### Finding the biaxial strain in the (0001) plane that gives SiSn (R3m) a chosen volume per atom

Which biaxial strain in the (0001) plane gives SiSn (R3m) a volume per atom of 27.58 Å³? The tolerance is 0.07 Å³. Runs with PET-OMat-S in UPET settle this. Runs are available only at the following settings: -3, -2, -1 and 0 %.

Run one is at 0 %. It gives 27.98 Å³.

The result up to now is too high. The relevant fact is that stretching a crystal usually gives it more volume. This points toward -1 %. At -1 % the value is 27.54 Å³.

The tolerance is met. The search is complete after two runs.